For SiTeO4 (Cmmm), I searched for the pressure that brings the lattice parameter c to 2.85 Å ± 0.01 Å. All runs used PET-OMAD-S+D3(BJ) in UPET. Calculations can be carried out at 0, 5, 10, 15 and 20 GPa and at no other setting.

The first run, at 0 GPa, gave 2.97 Å. At this point the result is too high. I know that pressure usually shortens the lattice parameters, so the next setting to try is 10 GPa. It gave 2.91 Å.

The linear estimate from the two latest runs is 20.0 GPa. Taking the nearest setting, 20 GPa, I obtained 2.85 Å. The result lies within the tolerance of the target, so no further runs are needed.